To find the pressure giving SiC2N4 (Pn-3m) a lattice parameter a of 6.578 Å (tolerance 0.004 Å), a series of r2SCAN+D4 calculations was carried out in the unnamed plane-wave code. Calculations are available only at 0, 1, 2, 3 and 4 GPa.

Starting at 4 GPa, the result is 6.562 Å.

At this stage the result is too low. It is known that pressure usually shortens the lattice parameters, so the search moved to 2 GPa, which gave 6.597 Å.

A linear estimate from the last two runs puts the target at roughly 3.1 GPa. The closest setting available is 3 GPa, and it gives 6.579 Å.

As this is within the tolerance around the target, the search ends.